Finding the biaxial strain in the (110) plane for a target band gap in SrWO4 (I4_1/a)

We look for the biaxial strain in the (110) plane that brings the band gap of SrWO4 (I4_1/a) to 6.05 eV (tolerance 0.01 eV), calculating with HSE06 in VASP 6.6.1. The calculations can be run at -3.6, -2.4, -1.2 and 0 % and at no other settings.

The first run, at 0 %, gives 6.09 eV. -2.4 % is tried next and gives 5.99 eV. It was the only direction left, because the first run used an extreme setting and its value was too high. A straight line through the last two runs reaches the target at about -1.0 %. The nearest available setting is -1.2 %, which gives 6.04 eV. With this result inside the tolerance, the search is complete.